**Finding the biaxial strain in the (001) plane that sets the density of LaLuAl2O6 (I-42m)**

This search finds the biaxial strain in the (001) plane for which the density of LaLuAl2O6 (I-42m) equals 7.31 g/cm³ within 0.01 g/cm³. Calculations: r2SCAN, the unnamed code. Calculations exist for 0, +1, +2 and +3 % and for no other settings.

We start at 0 %. The result is 7.41 g/cm³. The current value is too high, and stretching a crystal usually lowers its density. We therefore try +2 % and get 7.22 g/cm³. A straight line through the last two runs reaches the target near +1.1 %. The closest available setting is +1 %, which gives 7.31 g/cm³. That matches 7.31 g/cm³ within the tolerance, and the search is done.